We look for a crystal among 9 crystals that contain oxygen with a band gap of 6.262 eV, to within 0.100 eV. Each candidate is calculated separately, using LDA in SIESTA 5.4.2. The crystal structures were relaxed beforehand with r2SCAN+D3(BJ), a different method from the one used for these values. To guide the choice, here is the mean atomic mass of every candidate, known before the search.

| candidate | structure | mean atomic mass (u) |
|---|---|---|
| Si2H2O3 | R-3 | 15 |
| MoO2 | rutile | 43 |
| ZnCdH4O4 | P2/m | 25 |
| MoO2 | P-3m1 | 43 |
| FeC5O5 | C2/c | 18 |
| CdSnO2 | P4mm | 66 |
| MoO2 | Fd-3m | 43 |
| MnC2O6 | P2_1/c | 19 |
| Nb2SO3 | Pm | 44 |

Earlier results for crystals that contain oxygen show that those with a higher mean atomic mass mostly have a smaller band gap. This guides which candidate to try next.

1. We start with MnC2O6, which gives 1.240 eV.
2. The result is below the target. We move to a crystal with a lower mean atomic mass, Si2H2O3 at 15 u, and obtain 6.205 eV.

This is the crystal the search was looking for.